### Tuning the mean nearest-neighbour distance of TiSiO4 (F-43m) through the pressure

Which pressure brings the mean nearest-neighbour distance of TiSiO4 (F-43m) to 1.6374 Å, within 0.0010 Å? PBEsol calculations in Quantum ESPRESSO give the answer. The only available settings are 0, 2, 4 and 6 GPa.

First run at 0 GPa: 1.6543 Å.
The value so far is too high. Since pressure usually brings the atoms closer together, the next run uses 2 GPa, which gives 1.6456 Å.
A straight line through the last two runs reaches the target at about 3.9 GPa. The nearest available setting, 4 GPa, gives 1.6373 Å.
The result is within tolerance, which ends the search after three runs.